# Selection among crystals of space group Imm2 that contain arsenic by band gap

The search covers 10 crystals of space group Imm2 that contain arsenic. Its aim is a band gap of 0.259 eV, within 0.060 eV. Each step is one calculation with PBE in CP2K. The structures used here come from an earlier relaxation with PBEsol. Already known for all candidates is the mean atomic mass. It appears in the table.

\begin{tabular}{lr}
\hline
candidate & mean atomic mass (u) \\
\hline
In5As2P3 & 82 \\
Al2GaAsP2 & 43 \\
AlGa2In2As5 & 77 \\
Al2GaAs2P & 51 \\
TaNb5As2P4 & 77 \\
Al4GaAs5 & 55 \\
Al5As2P3 & 38 \\
Al3GaSbAs3 & 62 \\
Ga5SbAs4 & 77 \\
Ga5As2P3 & 59 \\
\hline
\end{tabular}

Among crystals of space group Imm2 that contain arsenic, a higher mean atomic mass mostly goes with a smaller band gap. This rule comes from earlier results. It is used to pick the next candidate.

The first candidate is Al2GaAs2P. Its band gap comes out as 1.479 eV. The value is too high. The search moves to a higher mean atomic mass. For TaNb5As2P4, with 77 u, the result is 0.000 eV. A result that is too low calls for a lower mean atomic mass. The candidate Al3GaSbAs3 has 62 u. It yields 0.249 eV. This result meets the target of 0.259 eV. The search ends with this crystal.